Which of the crystals of four elements has the wanted effective hole mass

Here the question is which of 8 crystals of four elements gives an effective hole mass of 0.512 mₑ. A deviation of 0.070 mₑ is allowed. The effective hole mass is calculated candidate by candidate, using PBEsol in SIESTA 5.4.2. The geometries were not relaxed in this step. They had been relaxed with r2SCAN before. Each candidate's band gap comes from an earlier calculation. The table gathers these values.

| candidate | band gap (eV) |
|---|---|
| ScAl2In3N6 (P2/m) | 1.0 |
| Sr2ScTaO6 (P4/mmm) | 1.3 |
| MgZnCd2Te4 (Pm) | 1.0 |
| ZnCd4Se2S3 (R3m) | 0.6 |
| LaTiNO2 (I2_12_12_1) | 1.3 |
| YScNb2O8 (P2) | 3.5 |
| HfSnPb2O6 (P4/mmm) | 2.3 |
| Hf2SiSnO8 (Cmm2) | 2.8 |

The choice is guided by earlier results. In crystals of four elements, the band gap and the effective hole mass mostly rise together. A larger band gap points to a larger effective hole mass.

1. Start with Sr2ScTaO6. The calculation gives 1.454 mₑ.
2. The result is above the target. A crystal with a smaller band gap is needed. ZnCd4Se2S3 has a band gap of 0.6 eV, and it gives 0.262 mₑ.
3. The value falls short. So the search moves to a larger band gap. Next is ScAl2In3N6, with 1.0 eV. It yields 0.509 mₑ.

The search ends here. This crystal is the one sought.